Adjustment of the pressure for a chosen lattice parameter a of BP (wurtzite)

To find the pressure that gives BP (wurtzite) a lattice parameter a of 3.161 Å within 0.002 Å, I ran a series of PBEsol calculations with VASP. Only a fixed set of settings could be run, namely 0, 2, 4 and 8 GPa.

A first run at 0 GPa resulted in 3.180 Å. It is known that pressure usually shortens the lattice parameters. Because the current value was too high, this pointed to 4 GPa as the next setting, and the run there gave 3.156 Å. The results at 0 GPa and 4 GPa enclose the target. A run at 2 GPa, between them, gave 3.168 Å. The search ended without a match. The target of 3.161 Å falls between the results for the neighbouring settings 2 GPa and 4 GPa, but both lie outside the tolerance. I report 4 GPa as the closest, at 3.156 Å, and linear interpolation places the target near 3.2 GPa.